### Selecting among crystals that contain yttrium by basal-plane Drude plasma energy

We screened 14 crystals that contain yttrium for a basal-plane Drude plasma energy of 5.499 eV, within 0.100 eV, by calculating one candidate at a time with PBEsol in VASP. Values of the volume per atom from earlier calculations were available for all candidates and are given below.

```
candidate         volume per atom (Å³)
YZnSn (P6_3/mmc)                  21.7
YB2 (P6/mmm)                      11.8
YNi2Si2 (I4/mmm)                  14.6
YTiGe (P4/nmm)                    20.3
YAl2Si2 (P-3m1)                   19.6
YHfN2 (R-3m)                      12.6
Y3Mg2Sn (P-3m1)                   25.8
La2Y2O (P4/mmm)                   24.6
YAu2 (I4/mmm)                     20.2
YZn5 (P6/mmm)                     16.2
YZrN2 (R-3m)                      12.9
YRh2Si2 (I4/mmm)                  16.0
YAg2B2C (I4/mmm)                  13.3
Y2Sc2O (P4/mmm)                   20.8
```

Earlier results for crystals that contain yttrium showed that those with a larger volume per atom mostly had a lower basal-plane Drude plasma energy. This trend guided the choice of candidates.

1. First, 2.824 eV was obtained for YTiGe.
2. The value lay below the target, and the search moved to a smaller volume per atom. The candidate YB2, with a volume per atom of 11.8 Å³, gave 5.489 eV.

The search among crystals ended here, as this candidate matched the target within the tolerance.